**Finding a crystal of the right surface energy among films that contain vanadium**

Which of the 10 films that contain vanadium has a surface energy of 2.2 J/m², within 0.1 J/m²? We calculate the surface energy of one candidate after another with PBEsol in VASP. From earlier calculations, the mean nearest-neighbour distance of each candidate is already known, and the values are listed below.

```
candidate      crystal structure    film  mean nearest-neighbour distance (Å)
V2Cd2O7(110)                C2/m   5.4 Å                                1.796
VRuSi(110)          half-Heusler   4.0 Å                                2.321
VS(001)                     Pnma  11.4 Å                                2.271
VNiSi(110)          half-Heusler   3.8 Å                                2.247
LuVO4(110)              I4_1/amd   4.9 Å                                1.786
VSnO4(100)                  Cmmm   9.7 Å                                1.908
ZrVWC2(11-20)                R3m   7.7 Å                                2.046
MgV2O6(010)                 C2/m   6.9 Å                                1.720
NbVS4(100)                  Cmmm   4.1 Å                                2.326
TaVC2(110)                P4/mmm   6.5 Å                                2.083
```

To decide which candidate to try, we rely on earlier results for films that contain vanadium, in which those with a larger mean nearest-neighbour distance mostly also have a higher surface energy.

The first candidate is MgV2O6(010), whose surface energy comes out at 0.5 J/m².

The result is too low, so we pick VNiSi(110), which has a larger mean nearest-neighbour distance of 2.247 Å. Its calculation gives 2.2 J/m².

The search is thus finished after two runs, since this crystal is the one we set out to find.